**Matching a wanted formation energy within a set of crystals that contain chromium**

Among 8 crystals that contain chromium, a crystal with a formation energy of -1.259 eV/atom, within 0.050 eV/atom, is sought. The candidates are calculated individually with PBE in the unnamed code. The candidates and their mean atomic mass, which is already known, are given below.

| candidate | structure | mean atomic mass (u) |
|---|---|---|
| CrSb2 | Pnnm | 98.5 |
| ZrTiCrN3 | I4mm | 38.9 |
| Ti2Nb3CrN6 | Cm | 42.5 |
| Cr2MoSn6 | C222 | 101.4 |
| Hf2CrWN2 | P4mm | 103.5 |
| Cr6FeNi | Pm-3 | 53.3 |
| Cr7Mo6 | R-3m | 72.3 |
| ZrTiCr2Fe2 | Amm2 | 59.1 |

Among crystals that contain chromium, a higher mean atomic mass has in earlier results mostly gone together with a higher formation energy. The search makes use of this tendency. The search starts with Cr6FeNi, and the result is 0.065 eV/atom. The last value being too high, ZrTiCrN3 follows, with a lower mean atomic mass of 38.9 u. It returns -1.238 eV/atom. Since the value is sufficiently close to the target of -1.259 eV/atom, this is the crystal that was being looked for. The search required two runs.